The task is to find the biaxial strain in the (0001) plane at which TaNbC2 (P-6) has a density of 10.50 g/cm³, to within 0.02 g/cm³. The density is calculated with PBEsol in GPAW 26.7.0. Calculations can only be carried out at the following settings: -2.4, -1.6, -0.8 and 0 %.

The search begins with a run at 0 %, which gives 10.41 g/cm³. The value so far is too low. Since stretching a crystal usually lowers its density, the next setting to try is -1.6 %, which gives 10.62 g/cm³. A linear estimate based on the last two runs gives about -0.69 %. Running at the nearest setting, -0.8 %, yields 10.51 g/cm³. This is within the tolerance of the target, so the search ends here.